**The biaxial strain in the (001) plane at which Ge (diamond) reaches a set in-plane stress**

At which biaxial strain in the (001) plane does the in-plane stress of Ge (diamond) come to −0.584 GPa, within 0.100 GPa? The search answers this with PET-OMAD-S calculations in UPET. Calculations are available only at -1, -0.5, +0.5 and +1 %.

The starting point is +1 %. There the value is 1.022 GPa. A result that is too high calls for a change of setting. The change is chosen because more stretching needs more tensile stress. +0.5 % is taken next. It yields 0.510 GPa.

The straight line through the last two points gives −0.57 %. The nearest possible setting is −0.5 %. There the value is −0.563 GPa. The result matches the target of −0.584 GPa within the tolerance. No further run is needed.